Finding the volume per atom that gives CsI (rock salt) a chosen pressure

The goal here is to find the volume per atom at which CsI (rock salt) has a pressure of -0.4 GPa, within 0.1 GPa. We answer this with PBEsol, using the unnamed plane-wave code. The runs can only be made at the following settings: 31.722, 55.69, 59.551 and 64.712 Å³.

As a starting point, we take 59.551 Å³. The result is -0.6 GPa. We know that a smaller volume means a higher pressure. With the current value too low, this points to 31.722 Å³ as the next setting, which gives 25.0 GPa. The target is bracketed by the runs at 31.722 Å³ and 59.551 Å³. A run at 55.69 Å³, in between, gives 0.0 GPa. The search ends without a match. Between 55.69 Å³ and 59.551 Å³ the result passes -0.4 GPa, yet both values stay outside the tolerance. The best available choice is 59.551 Å³, which gives -0.6 GPa. A linear estimate places the target at about 58.3 Å³.